## Reaching a wanted volume per atom in Si3Ge (R-3): a scan of the share of Ge replaced by C

Using PBE in GPAW, we search for the share of Ge replaced by C that gives Si3Ge (R-3) a volume per atom of 14.2 Å³, within 0.2 Å³. At settings other than 0, 25, 50, 75 and 100 %, no runs could be done.

We start at 25 %, which gives 17.7 Å³.

This lies above the target. To find out which way to go, a second run is made at 0 %, and it gives 19.3 Å³.

A straight line through the last two runs reaches the target at about 80 %. The nearest available setting is 75 %, which gives 14.9 Å³.

The last step went the right way but not far enough, so the next run is at 100 %, further on. It gives 13.7 Å³.

Both 75 % and 100 % miss the target of 14.2 Å³, one from above and one from below, and no setting lies between them. The closer one is 100 %, which gave 13.7 Å³. Drawing a straight line between the two results gives about 90 % for the target.